This section searches 8 crystals of space group Amm2 for one with a shear modulus of 30 GPa, to within 2 GPa. Candidates are calculated one at a time with MACE-MPA-0 in MACE. Earlier calculations give the volume per atom for each candidate, as shown in the following table.

```
candidate    volume per atom (Å³)
BaSrCu2O4                  15.962
Fe3Pd2Re3                  13.776
ScTaSn2O6                  14.504
La2YAlO6                   14.508
Al2In2SbAs3                27.799
GaIn3As3P                  27.452
Sr2HfTiO6                  13.438
Al3GaSb2As2                26.452
```

For crystals of space group Amm2, it is known from earlier results that the volume per atom and the shear modulus mostly move in opposite directions: those with a larger volume per atom tend to have a lower shear modulus. This served as a guide in choosing. For Al2In2SbAs3, the first candidate, the shear modulus is 24 GPa. The value falls short of the target, and the search therefore moves to a smaller volume per atom. For Al3GaSb2As2, with a volume per atom of 26.452 Å³, the result is 28 GPa. This crystal is therefore the one that was sought, found after two runs.